### Locating a chosen minimum direct gap among crystals of space group P-4m2

Calculations with PBE, carried out in Quantum ESPRESSO 7.5 for one candidate after another, are used to find which of 10 crystals of space group P-4m2 has a minimum direct gap of 0.302 eV within 0.070 eV.

Earlier calculations give the mean nearest-neighbour distance of each candidate, as listed in the following table.

| candidate | mean nearest-neighbour distance (Å) |
|---|---|
| LuNbO4 | 2.0579 |
| Ga2PN | 2.1271 |
| RbTiCuN2 | 2.2160 |
| Zr2HfTiO8 | 2.0322 |
| CsTiCuN2 | 2.2463 |
| Zr3HfSe8 | 2.6939 |
| KTiCuN2 | 2.1893 |
| GeSn3O8 | 2.0109 |
| InAlSb2 | 2.7474 |
| TiSiC2 | 1.9494 |

Previous results for crystals of space group P-4m2 indicate that a larger mean nearest-neighbour distance mostly comes with a smaller minimum direct gap. Candidates are chosen with this in mind.

A first calculation, for RbTiCuN2, yields a minimum direct gap of 1.183 eV.

With the last value too high, InAlSb2 is taken next, as its mean nearest-neighbour distance (2.7474 Å) is larger. The calculation yields 0.269 eV.

Since this falls within the tolerance, the search is complete and this crystal is the answer.